Our task is to find a crystal. It should have a maximum zone-centre phonon frequency without LO shift of 513.3 cm⁻¹, within 20.0 cm⁻¹. The candidates are 10 crystals of space group R-3m, and we calculate them one by one with PET-OMat-S in UPET. Before we start, let us look at what is known. Earlier calculations provide the mean nearest-neighbour distance of each candidate. The table lists them.

| candidate | mean nearest-neighbour distance (Å) |
|---|---|
| TaNbW2Mo4 | 2.768 |
| ZrNb4N5 | 2.232 |
| GeC | 1.793 |
| Ir3Ru4 | 2.691 |
| Ta2Co9Mo | 2.492 |
| Ti2Fe4PbC | 2.146 |
| Y3In2N5 | 2.408 |
| Al2NiCu5 | 2.496 |
| CsK3Cl4 | 3.250 |
| Cs4NbBiBr12 | 2.937 |

Earlier work on crystals of space group R-3m gives us a hint. If the mean nearest-neighbour distance is larger, the maximum zone-centre phonon frequency without LO shift is mostly lower. We follow this hint when choosing. Let us begin with Ta2Co9Mo. Its maximum zone-centre phonon frequency without LO shift is 286.5 cm⁻¹. The value lies below the target. The next candidate should have a smaller mean nearest-neighbour distance. Ti2Fe4PbC has 2.146 Å, and it gives 717.4 cm⁻¹. By a straight line through the last two points, the target lies near 2.310 Å in mean nearest-neighbour distance. ZrNb4N5 (2.232 Å) is nearest and gives 509.4 cm⁻¹. This crystal fits. The search is over.